Surface energy of BAs (zinc blende) as a function of thickness of a film with (110) faces

We search for the thickness of a film with (110) faces that brings the surface energy of BAs (zinc blende) to 1.028 J/m² within 0.005 J/m², using SevenNet-l3i5 in SevenNet 0.13.0. The available runs cover 5.1, 8.5, 11.9 and 15.3 Å and no settings in between.

At 15.3 Å, the first run yields 1.014 J/m². Because the first run sits at an end of the range and falls short, the search continues on the one remaining side. Setting 11.9 Å follows and yields 1.015 J/m². The direction is right and the step too small. A run further on, at 8.5 Å, yields 1.027 J/m². That result meets the tolerance, and the search ends after three runs.